For a set of 17 crystals of space group Pmm2 that contain arsenic, a candidate with a maximum zone-centre phonon frequency without LO shift of 316 cm⁻¹, within 10 cm⁻¹, was sought. The calculations were performed with UPET and PET-OMat-S, one candidate at a time. Values of the bulk modulus are available from earlier calculations for all candidates and are collected in the following table.

```
candidate     bulk modulus (GPa)
InTlAsP                    46.11
GaTlAsP                    52.63
GaIn3Sb2As2                43.65
AlTlAsP                    56.98
Ga2In2Sb3As                41.71
In2Au2SbAs2P               48.80
Al3Ga3As2N4               117.85
CaMgAsBr                   23.39
TaNb3Bi2As2               133.57
Na4Fe4As3P                 41.68
GaInAsN                    79.38
Al6AsP5                    79.90
SrCaAsI                    19.39
Al4In4Sb5As3               47.13
Al4SbAsP2                  67.84
Ga2In2Bi3As                34.98
Ga4SbAs2P                  57.36
```

The choice of the next candidate was based on earlier results for crystals of space group Pmm2 that contain arsenic, according to which a higher bulk modulus is mostly accompanied by a higher maximum zone-centre phonon frequency without LO shift.

1. The search was started with AlTlAsP, giving 385 cm⁻¹.
2. This result is too high, so a crystal with a lower bulk modulus was chosen next: Ga2In2Bi3As, whose bulk modulus is 34.98 GPa. It gave 187 cm⁻¹.
3. Fitting a straight line to the last two results pointed to a bulk modulus of about 49.31 GPa. Next was In2Au2SbAs2P, with 48.80 GPa, the nearest available. Result: 327 cm⁻¹.
4. A straight line through the last two results put the target at a bulk modulus of about 47.71 GPa. Of the candidates left, Al4In4Sb5As3 came nearest, at 47.13 GPa, and gave 319 cm⁻¹.

Agreement within the tolerance was thereby obtained, and the search among the crystals was ended after four runs.